### Search among crystals that contain beryllium for a target band gap

Runs with revTPSS in VASP are used to find a crystal with a band gap of 3.240 eV, within 0.100 eV. There are 8 crystals that contain beryllium to choose from, and they are calculated one at a time. The table shows the mean nearest-neighbour distance for each candidate. These values were obtained in earlier calculations.

```json
[
  {"candidate": "BeSe", "structure": "P4_2/mnm", "mean nearest-neighbour distance (Å)": 2.2180},
  {"candidate": "BeBi3PS4", "structure": "P-43m", "mean nearest-neighbour distance (Å)": 2.4176},
  {"candidate": "BeS", "structure": "zinc blende", "mean nearest-neighbour distance (Å)": 2.1111},
  {"candidate": "BeTe", "structure": "zinc blende", "mean nearest-neighbour distance (Å)": 2.4451},
  {"candidate": "BeSe", "structure": "wurtzite", "mean nearest-neighbour distance (Å)": 2.2354},
  {"candidate": "BeGeAs2", "structure": "R3m", "mean nearest-neighbour distance (Å)": 2.3083},
  {"candidate": "ZrBeSi", "structure": "P6_3/mmc", "mean nearest-neighbour distance (Å)": 2.3635},
  {"candidate": "BeSe", "structure": "zinc blende", "mean nearest-neighbour distance (Å)": 2.2369}
]
```

Within crystals that contain beryllium, the band gap is mostly smaller where the mean nearest-neighbour distance is larger. This rule from earlier results directs the search.

A first calculation for BeBi3PS4 yields a band gap of 0.592 eV. The value is below the target. The next candidate should have a smaller mean nearest-neighbour distance. BeSe (P4_2/mnm) has 2.2180 Å, and it gives 2.991 eV. The target is higher than this. A smaller mean nearest-neighbour distance is needed. BeS, with 2.1111 Å, yields 3.177 eV. The result matches the target of 3.240 eV within the tolerance. The search ends with this crystal.